Here the goal is a mean nearest-neighbour distance of 2.23 Å, to within 0.03 Å, among 11 crystals of two elements. I did the calculations one by one with rSCAN in GPAW. The mean atomic mass is already known for every candidate, as listed below.

```
candidate     structure  mean atomic mass (u)
GaN            wurtzite                 41.87
NaBr          rock salt                 51.45
LuBi          rock salt                191.97
ScN           rock salt                 29.48
Nb3Al             Pm-3n                 76.43
In2Pd      antifluorite                112.02
SnC              P6_3mc                 65.36
PdSb          NiAs type                114.09
CuO           rock salt                 39.77
SiSn        zinc blende                 73.40
TaMo          CsCl type                138.45
```

Earlier results for crystals of two elements suggest that the mean nearest-neighbour distance is mostly larger when the mean atomic mass is higher. That guided my choice.

1. I began with NaBr. Its mean nearest-neighbour distance comes out at 2.97 Å.
2. With the value too high, the next candidate is ScN, with a lower mean atomic mass (29.48 u). It yields 2.24 Å.

So this crystal is the answer, after two runs.